## Crystals of space group P6_3mc: a search by Debye temperature

Here we have 11 crystals of space group P6_3mc, and we look for one with a Debye temperature of 179 K, within 4 K. The Debye temperature is calculated for one candidate at a time with Stillinger-Weber in LAMMPS.

The table below lists the mean atomic mass of each candidate, which we already know.

```
candidate  mean atomic mass (u)
HgZnTe2                     130
HgCdSe2                     118
ZnHgS2                       83
ZnHg3S4                      99
Cd4HgSe5                    105
CdHgS2                       94
HgS                         116
Hg2SeS                      128
Zn2HgTe3                    119
ZnHgSe2                     106
HgCdTe2                     142
```

We can use a trend seen in earlier results for crystals of space group P6_3mc. Those with a higher mean atomic mass mostly have a lower Debye temperature, which tells us where to look.

Our first candidate, Cd4HgSe5, gives 233 K. To bring the value down, we go to a crystal with a higher mean atomic mass: HgZnTe2, at 130 u. This gives 166 K. The linear estimate from the last two results is a mean atomic mass of about 125 u. Among those left, Hg2SeS is nearest at 128 u, and its result is 183 K. This is the one we were after, with the target of 179 K met, and the search ends after three runs.